For NiSi (Pnma), I determine with PBEsol calculations in VASP the biaxial strain in the (010) plane at which the mean nearest-neighbour distance comes to 2.2557 Å within 0.0004 Å. The settings available to me were -3, -2, -1 and 0 %, and I have no results in between.

I start at 0 % and obtain 2.2645 Å. At this point my result was too high. It is known that stretching a crystal usually moves its atoms apart, so the next setting I chose was −1 %, and it yielded 2.2602 Å.

Drawing a straight line through the two most recent results, I place the target at about −2.0 %. The calculation at −2 %, the closest setting available, yields 2.2569 Å. The last step helped but did not go far enough. A run further on, at −3 %, yields 2.2557 Å. This is close enough to 2.2557 Å to meet the tolerance, and I stopped there.